We want the pressure at which TiAl3 (I4/mmm) has a lattice parameter a of 3.8295 Å. A deviation of up to 0.0030 Å is acceptable. The calculations use PBE in GPAW 26.7.0. Runs are available only at 0, 1.5, 3 and 6 GPa.

First run: at 0 GPa, the result is 3.8454 Å.

So far the value is too high. We know that pressure usually shortens the lattice parameters. The search therefore moves to 1.5 GPa. The result is 3.8284 Å. This meets the target within the tolerance. The search took two runs.